# Screening crystals that contain silicon for a target minimum direct gap

The aim is to find which of 14 crystals that contain silicon has a minimum direct gap of 3.08 eV, within 0.20 eV. The minimum direct gap is calculated with HSE06 in VASP, one candidate at a time. The volume per atom of each candidate is already known from earlier calculations and is listed in the table below.

| candidate | structure | volume per atom (Å³) |
|---|---|---|
| MgSiAs2 | I-42d | 23.324 |
| SiO2 | C2/m | 8.124 |
| SiPbO4 | F-43m | 23.777 |
| SiO2 | I-42d | 15.495 |
| SiGe | zinc blende | 21.344 |
| AlSiCN | P3m1 | 10.332 |
| CaSiAs2 | I-42d | 24.154 |
| TiSiO4 | I-4m2 | 9.949 |
| ZnCuAgSiSe4 | I-4 | 22.947 |
| ZnSiO3 | R-3 | 9.004 |
| ZrSiO4 | F-43m | 23.193 |
| ZnAg2SiTe4 | I-4 | 30.062 |
| SiSn6O8 | F-43m | 18.607 |
| ZnAg2SiS4 | I-4 | 21.025 |

The search is guided by a trend seen in earlier results for crystals that contain silicon, where a larger volume per atom mostly comes with a smaller minimum direct gap.

The first candidate is SiGe, and its minimum direct gap comes out as 2.61 eV. To raise the value toward the target, we move to a smaller volume per atom with ZnAg2SiS4, whose volume per atom is 21.025 Å³. Its result is 3.00 eV. This crystal meets the requirement, and the search is complete after two runs.